Search for the biaxial strain in its plane that yields a specified work function in NbTeSe (single layer)

The biaxial strain in its plane at which the work function of NbTeSe (single layer) reaches 5.38 eV, within 0.01 eV, is determined from calculations with r2SCAN in the unnamed plane-wave code. Only the settings -2, -1, 0, +1 and +2 % could be sampled in the runs.

The initial run is performed at 0 % and gives 5.30 eV.

The result falls short of the target. The direction of change cannot be inferred from one run alone, so a second run is made at +2 %. It gives 5.38 eV. This meets the target: at +2 %, 5.38 eV is obtained.